**Step by step: choosing the share of Se replaced by Te for a wanted lattice parameter c in Ga2Se3 (Cc)**

For Ga2Se3 (Cc), we looked for the share of Se replaced by Te at which the lattice parameter c was 6.86 Å, give or take 0.03 Å. We ran PBEsol in GPAW at one setting after another. We could only run calculations at 0, 33.3, 66.7, 83.3 and 100 %, so we limited the search to these settings.

The first run, at 83.3 %, gave 7.15 Å. The result was too high. With only one point we could not know which way to go, so a second run at 66.7 % followed. It gave 7.12 Å. That step was in the right direction but too short, so we continued to 33.3 %. It gave 6.88 Å. Since this was close enough to the target of 6.86 Å, no further runs were needed.